The minimum direct gap of SnS2 (Fd-3m) versus the shear strain between [001] and [110], and where it meets the target

Here the goal is a minimum direct gap of 1.358 eV for SnS2 (Fd-3m), within 0.010 eV, and the setting to vary is shear strain between [001] and [110]. All runs use r2SCAN in the unnamed plane-wave code. The available runs are at 0, +1.8, +3.6 and +5.4 %, and computing at any other setting was not possible.

At 0 %, the first calculation comes out at 1.606 eV. With the first run at the end of the range already too high, the search could only move one way. Running +1.8 % gave 1.544 eV. Still short of the target after a step the right way, so the run goes on to +3.6 %. It gives 1.461 eV. From a linear estimate through the last two runs, the target should be near +5.8 %. The closest available setting, +5.4 %, gives 1.361 eV. That is within tolerance of the target, so the search stops here.